The share of Zr replaced by Ti at which the lattice parameter a of Zr3HfO8 (I-42m) equals 5.137 Å within 0.010 Å is sought. Calculations are carried out with MACE-MPA-0 in MACE 0.3.16. The available settings are limited to 0, 33.3, 66.7 and 100 %, and no runs are possible at other values.

Starting at 100 %, the first result is 4.885 Å. With the first run made at a limit of the range and its value too low, settings on only one side are left for consideration. 66.7 % is selected next. The result is 4.996 Å. From a linear estimate based on the last two results, the target is expected near 24 %. The closest setting that can be used is 33.3 %, where 5.085 Å is obtained. A straight line through the last two runs reaches the target at about 14 %. The nearest available setting, 0 %, is used next and gives 5.137 Å. This result is accepted as within the tolerance, and the search is concluded.